Using VASP with PBE, we looked for the number of layers at which GeSe (Pnma) attains a band gap of 1.11 eV, accepting results within 0.02 eV. All structures were taken from an earlier relaxation with rev-vdW-DF2. Runs are available at 1, 2, 3 and 5 layers and at no other settings.

Our first calculation was done at 5 layers. It yields 0.79 eV. Because the first run was already at a limit of the range and came out too low, the remaining choices all fall on one side. 2 layers was next in line and produced 0.96 eV. We are closer now but not there yet, so we went on to 1 layer and found 1.11 eV. This meets the target of 1.11 eV within the tolerance, which concludes the search.